### Determination of the biaxial strain in the (0001) plane that gives Ti5Al2C3 (R-3m) a specified mean nearest-neighbour distance

To establish the biaxial strain in the (0001) plane that gives Ti5Al2C3 (R-3m) a mean nearest-neighbour distance of 2.2685 Å, within 0.0020 Å, a series of MACE-MPA-0 calculations is run in MACE. Calculations are available only at 0, +1, +2 and +3 %.

Initially, a run is made at +1 %. It returns 2.2637 Å.

Because stretching a crystal usually moves its atoms apart, a value that is too low points to +3 % as the next setting. This run gives 2.2807 Å.

A linear estimate from the last two runs places the target at about +1.6 %. The run is made at +2 %, the nearest available setting, and gives 2.2723 Å.

The results for +1 % and +2 %, two neighbouring settings, enclose the target of 2.2685 Å, and no setting between them is available. Neither result is within the tolerance. The closer one is +2 %, with 2.2723 Å, and a straight-line estimate reaches the target at about +1.6 %.

The runs described above are listed below in the order in which they were carried out.

```
strain (%)  mean nearest-neighbour distance (Å)
1                                        2.2637
3                                        2.2807
2                                        2.2723
```